Which of 8 crystals of space group P2_1/c reaches a density of 4.7 g/cm³, within 0.2 g/cm³? We compute candidates one by one using MACE-MPA-0+D3(BJ) in MACE.

For guidance we list the known mean atomic mass of each candidate:

```
candidate,mean atomic mass (u)
ZrSiO4,30.55
Y2ZrCdO6,47.74
Y2MgZrO6,38.93
Sr2TaBiO6,66.12
As2S3,49.20
H7C11N,8.06
HfTiO4,48.39
ScTaPb2O6,73.63
```

Within crystals of space group P2_1/c, earlier results show that a higher mean atomic mass mostly means a higher density. The search relies on this rule for these crystals only.

We start with HfTiO4 and get 7.0 g/cm³. We need a lower value and turn to Y2MgZrO6, with a lower mean atomic mass of 38.93 u. It returns 5.2 g/cm³. From the last two results, a straight line places the target at a mean atomic mass of about 36.30 u. ZrSiO4, with 30.55 u, lies closest and yields 5.0 g/cm³. The result lies above the target. Next is H7C11N, whose mean atomic mass is lower (8.06 u), and it yields 1.4 g/cm³. The search ends with no match after four runs. Judging by the results and the guiding rule, the wanted mean atomic mass lies between 8.06 u and 30.55 u, but the untried candidates offer nothing there. The best result remains 5.0 g/cm³ for ZrSiO4.